The task is to find the biaxial strain in the (001) plane giving Hf2NiPtGe2 (P-4m2) a mean nearest-neighbour distance of 2.570 Å, to within 0.002 Å. Runs are done with PET-MAD-S 1.6 in UPET 0.3.1. Only the settings -1, 0, +1 and +2 % are available for runs.

The first result, at 0 %, is 2.559 Å. The value so far is too low. Since stretching a crystal usually moves its atoms apart, the next run used +1 %, which gave 2.570 Å. That lies within tolerance of the target of 2.570 Å. The search ends after two runs.